The task is to pick, from 11 crystals of two elements, a crystal whose maximum zone-centre phonon frequency without LO shift is 713 cm⁻¹, within 20 cm⁻¹. The maximum zone-centre phonon frequency without LO shift is computed with MACE-MPA-0 in MACE 0.3.16, one candidate after another. For each candidate we already have the mean nearest-neighbour distance from earlier calculations:

```
candidate    structure  mean nearest-neighbour distance (Å)
FeAs         NiAs type                               2.4386
Ge3C             P-6m2                               2.1307
NbCo         CsCl type                               2.6687
Li3N         ReO3 type                               1.9392
TaGe       zinc blende                               2.5051
GePb          wurtzite                               2.7372
Li2O             Pn-3m                               1.8363
ZrNi3       Cu3Au type                               2.6608
NiW3        Cu3Au type                               2.7441
FeSb         NiAs type                               2.6046
SnAs         rock salt                               2.8804
```

To choose the next candidate, it helps that for crystals of two elements a larger mean nearest-neighbour distance has mostly gone with a lower maximum zone-centre phonon frequency without LO shift in earlier results. For the first calculation I took FeAs. The result is 236 cm⁻¹. The value is below the target. A crystal with a smaller mean nearest-neighbour distance is needed, so I took Li3N (mean nearest-neighbour distance of 1.9392 Å), and it gives 663 cm⁻¹. The linear estimate from the last two results is a mean nearest-neighbour distance of roughly 1.8807 Å. Li2O, with 1.8363 Å, is the closest of those left, and its result is 719 cm⁻¹. With this result the crystal counts as a match for 713 cm⁻¹, and no further candidates need to be checked.